The thickness of a film with (010) faces at which the mean nearest-neighbour distance of TaNbN2 (Pmm2) reaches 2.1742 Å, within 0.0030 Å, is sought by calculations with r2SCAN in VASP 6.6.1. Only the settings 4.4, 7.3, 10.3 and 13.2 Å are available for runs.

The search is started at 7.3 Å, where 2.1421 Å is obtained.

The value falls short of the target. Since the direction is not known from a single run, a second run is made at 13.2 Å, giving 2.1763 Å.

The tolerance is met, and the search is concluded after two runs.